### Finding the strain along [001] under uniaxial stress at which SrZrO3 (I4/mcm) reaches a target mean nearest-neighbour distance

In this section I look for the strain along [001] under uniaxial stress that brings the mean nearest-neighbour distance of SrZrO3 (I4/mcm) to 2.2087 Å, within 0.0007 Å, with calculations done in LAMMPS 22 Jul 2025 at the rigid-ion Morse level. Only the settings -1.6, -0.8, 0, +0.8 and +1.6 % were available for the runs.

At 0 %, the first calculation gives 2.2074 Å.

Physics gives a clear hint here: stretching a crystal usually moves its atoms apart. With the value too low, the next setting to try was +0.8 %, and it produced 2.2108 Å.

Neither 0 % nor +0.8 % meets the tolerance, although the target of 2.2087 Å lies between their results and the two settings are neighbours. The closest result is 2.2074 Å, from 0 %. Drawing a straight line between both results gives about +0.31 % for the target.